**Searching crystals that contain tin for a chosen minimum direct gap**

The task: find, among 8 crystals that contain tin, a crystal whose minimum direct gap comes within 0.06 eV of 1.89 eV. FLEUR computes one candidate after the other with LDA (VWN). The atomic positions and cell shapes are relaxed beforehand with HSE06. The following table gives the known mean atomic mass of each candidate.

\begin{tabular}{lr}
\hline
candidate & mean atomic mass (u) \\
\hline
SrSnO3 (Imma) & 51 \\
SnPb6Te7 (R-3m) & 161 \\
SnO2 (Fd-3m) & 50 \\
SnO2 (rutile) & 50 \\
SrSnO3 (cubic perovskite) & 51 \\
SiSn (P6\_3mc) & 73 \\
Cd2SnO4 (Pbam) & 58 \\
SnS (Pnma) & 75 \\
\hline
\end{tabular}

Among crystals that contain tin, a higher mean atomic mass mostly goes with a smaller minimum direct gap, according to earlier results. The search uses this to pick its next candidate.

1. The first candidate is SnPb6Te7, and its minimum direct gap comes out at 0.58 eV.
2. The result falls short. The next candidate, SnS, has a lower mean atomic mass of 75 u and yields 1.12 eV.
3. That is too low, so we pick a crystal with a lower mean atomic mass: SnO2 (Fd-3m), with 50 u. It gives 1.91 eV.

This is the crystal the search is after, found after three runs.